I wanted to find the thickness of a film with (10-10) faces at which CdS (wurtzite) has a mean nearest-neighbour distance of 2.5140 Å (tolerance 0.0010 Å), so I ran CP2K 2026.2 with PBE+D3(BJ) at several settings. Of all the settings, only 3.6, 7.1, 10.7 and 14.3 Å are open to me for runs.

My first run, at 3.6 Å, gave 2.4849 Å. The value from my first run was too low, and that run had used the last setting available in that direction. That left one side only, so I tried 7.1 Å and got 2.4872 Å. Still not far enough, so I pushed on to 14.3 Å, which gave 2.5143 Å. That falls within the tolerance, so I did not need further runs. It took three runs in all.